The question is at which biaxial strain in the (0001) plane the Fermi velocity of TaNbC2 (R-3m) reaches 7.616 ×10⁵ m/s, within 0.030 ×10⁵ m/s. This can be answered with calculations using LDA in GPAW. The set of settings is fixed at 0, +0.75, +1.5 and +2.25 %, and runs outside that set are not possible.

I started at 0 %, which gives 7.693 ×10⁵ m/s.

At an end of the range, the first value was too high. There is nothing further out to try, so the search steps inward to +1.5 %, where the value is 7.463 ×10⁵ m/s.

Fitting a straight line to the last two runs gives roughly +0.50 %. Taking the nearest available setting, +0.75 %, the result is 7.568 ×10⁵ m/s.

No setting hits the target. The target of 7.616 ×10⁵ m/s lies between the results for 0 % and +0.75 %, which are neighbouring settings, but neither result is within tolerance. The closest is +0.75 %, with 7.568 ×10⁵ m/s. A straight line between the two results reaches the target at about +0.46 %.